Here 9 crystals of space group P4/mmm are screened for a minimum direct gap of 3.69 eV, within 0.09 eV. The minimum direct gap of each candidate is computed separately with rev-vdW-DF2 in CP2K 2026.2. Each crystal structure had first been relaxed using r2SCAN.

For all candidates, the mean atomic mass is known in advance. It is listed in the following table.

| candidate | mean atomic mass (u) |
|---|---|
| BaSrHf2O6 | 67.79 |
| Zr3HfO8 | 48.35 |
| Sr3Zr2HfO9 | 51.19 |
| Ba2HfTiO6 | 59.70 |
| Ba2ZrTiO6 | 50.97 |
| NaLaTi2O6 | 35.36 |
| Sr2TaAlO6 | 47.92 |
| Ba2SrHf3O9 | 69.45 |
| Ba2ScNbO6 | 50.85 |

Earlier results for crystals of space group P4/mmm point to a relation between mean atomic mass and minimum direct gap. A higher mean atomic mass mostly comes with a larger minimum direct gap. The search is guided by this relation.

1. Beginning with Ba2SrHf3O9, the calculated minimum direct gap is 4.03 eV.
2. The result is above the target. The next candidate, BaSrHf2O6, has a lower mean atomic mass of 67.79 u and gives 4.05 eV.
3. With BaSrHf2O6, the search moved away from the target despite the rule of thumb. The mean atomic mass is only part of the picture. Since the result lies above the target, a crystal with a lower mean atomic mass is taken next: Sr3Zr2HfO9, at 51.19 u, which gives 3.72 eV.

The target was 3.69 eV, and this result lies within the tolerance. This crystal is therefore the one that was sought.